Lattice parameter b of BaMg2Bi2 (P-3m1) as a function of share of Bi replaced by As

For BaMg2Bi2 (P-3m1), we searched for the share of Bi replaced by As at which the lattice parameter b equals 4.564 Å to within 0.020 Å, using PBEsol as implemented in VASP 6.6.1. The setting can take only the values 0, 25, 50, 75 and 100 %, and no other values were available for the calculations.

The search begins at 100 %, with a result of 4.467 Å.

Because the first run was made at an extreme setting and its value came out too low, the search can move in one direction only. With 75 %, the result is 4.561 Å.

This is within the tolerance of the target, and the search ends here.